The task is to find a crystal with a mean nearest-neighbour distance of 2.6243 Å, within 0.0300 Å, among 14 crystals with the antifluorite structure. Each candidate is calculated separately with HSE06 in the unnamed code. For each candidate, the mean atomic mass is known in advance, as listed below.

| candidate | mean atomic mass (u) |
|---|---|
| Zn2Si | 52.9 |
| K2O | 31.4 |
| Co2B | 42.9 |
| Sn2C | 83.1 |
| In2Pt | 141.6 |
| Cd2Cu | 96.1 |
| Rb2O | 62.3 |
| Cu2O | 47.7 |
| In2Rh | 110.8 |
| Mg2C | 20.2 |
| Be2C | 10.0 |
| Zn2Ge | 67.8 |
| In2Au | 142.2 |
| Hg2C | 137.7 |

The choice is guided by a trend seen in earlier results for crystals with the antifluorite structure. In these, the mean nearest-neighbour distance is mostly larger where the mean atomic mass is higher.

1. We begin with Co2B, which gives 2.1081 Å.
2. The next candidate, In2Rh, has a higher mean atomic mass of 110.8 u, since the last result was too low. It gives 2.7359 Å.
3. By a linear estimate from the last two results, the target corresponds to a mean atomic mass near 98.7 u. The closest remaining candidate is Cd2Cu (96.1 u), which yields 2.7246 Å.
4. The value lies above the target. A lower mean atomic mass is called for, and Sn2C, at 83.1 u, gives 2.7250 Å.
5. Against the rule of thumb, Sn2C lies further from the target than before. The mean atomic mass is therefore not the only influence. The search goes on. The next candidate, Zn2Ge, has a lower mean atomic mass of 67.8 u, since the last result was too high. It gives 2.6079 Å.

The tolerance is satisfied. The search ends with this crystal.